For Al2AsP (Pmn2_1), the aim is to find the biaxial strain in the (001) plane at which the minimum direct gap comes to 1.56 eV, within 0.01 eV, using PBE+D3(BJ) calculations in Quantum ESPRESSO 7.5. Relaxed structures were taken from a prior step with PBEsol. Only the settings -0.8, 0, +0.8 and +1.6 % were available for the runs.

At -0.8 %, the first run yields 1.68 eV. A value that is too high at an end of the range leaves just one direction to go. So the search moves to +0.8 %. This run gives 1.62 eV. Although the last step moved toward the target, it fell short, and +1.6 % is tried next, giving 1.56 eV. This is within the tolerance, so the search ends here.